Our candidates are 9 crystals that contain titanium. The goal is a band gap of 2.461 eV, within 0.070 eV. Each calculation uses PW91 in SIESTA 5.4.2 and covers one crystal. Before these calculations, the structures had been relaxed with PBEsol. We do not need to calculate the mean atomic mass. It is known for all candidates:

```
candidate   structure  mean atomic mass (u)
Ti2CdNiO6          R3                  36.3
Ti2O3            R-3c                  28.7
Hf2TiVO8           P2                  48.6
ZrHf2Ti2N5     I4/mmm                  61.4
TiSiC2         P6_3mc                  25.0
HfTiSi2        Pmc2_1                  70.6
TiSiN2O            Cc                  24.0
Sr2ZrTiO6      P4/mmm                  41.0
ZrTiC2       I4_1/amd                  40.8
```

Among crystals that contain titanium, a higher mean atomic mass mostly goes with a smaller band gap, according to earlier results. That helps us pick the next candidate.

First candidate: Hf2TiVO8. Its band gap is 0.205 eV. This is too low, so we go to a crystal with a lower mean atomic mass. That is TiSiN2O, with 24.0 u. Its result is 2.479 eV. The search is over after two runs: this crystal is the one we were looking for.